Search over biaxial strain in the (001) plane for a target volume per atom of ZnCu2O4 (I4_1/a)

The aim is a volume per atom of 9.774 Å³ for ZnCu2O4 (I4_1/a), within 0.030 Å³, and the biaxial strain in the (001) plane needed for it is determined by calculation (PBEsol, VASP 6.6.1). The runs are limited to -2.4, -1.2, 0, +1.2 and +2.4 %, and no other settings can be calculated.

A first run was made at -2.4 %, giving 9.354 Å³. The value obtained so far is too low. Since stretching a crystal usually gives it more volume, the next run is made with 0 %, which gives 9.638 Å³. Drawing a straight line through the last two results gives about +1.1 % for the target. At +1.2 %, the nearest setting available, 9.767 Å³ was found. The tolerance is met, so the search is ended here.